### A crystal with the wanted formation energy, picked from crystals that contain nitrogen

Goal: find which of 11 crystals that contain nitrogen has a formation energy of -0.2665 eV/atom, within 0.0500 eV/atom. We calculate the formation energy one candidate at a time with PBE+D3(BJ) in SIESTA.

For a start, here is the mean nearest-neighbour distance of each candidate from earlier calculations.

```
candidate,mean nearest-neighbour distance (Å)
GaInAsN (I2_12_12_1),2.21
In4Ag3AuI4N4 (C2),2.33
MgSiN2 (P3m1),1.79
In2BrN (R3m),2.56
MgGeN2 (R3m),1.90
AlGa2P2N (Imm2),2.18
Zn3AlGaN4 (Cc),1.90
GaInN2 (Cm),2.02
Zn6AlGa2BN8 (P1),1.82
MgSiN2 (R3m),1.79
Sn3N4 (I-43d),2.11
```

Among crystals that contain nitrogen, a larger mean nearest-neighbour distance mostly goes with a higher formation energy in earlier results. We use that to guide the choice.

Run 1 is In4Ag3AuI4N4, and the formation energy comes out as 0.0777 eV/atom.

Since the value exceeds the target, the next candidate is Sn3N4, whose mean nearest-neighbour distance is smaller at 2.11 Å. Its result is 0.1486 eV/atom.

That went the wrong way for Sn3N4. Mean nearest-neighbour distance clearly isn't the whole story, but the search goes on. Since the value exceeds the target, the next candidate is Zn6AlGa2BN8, whose mean nearest-neighbour distance is smaller at 1.82 Å. Its result is -0.2939 eV/atom.

That settles it: this is the crystal we were looking for.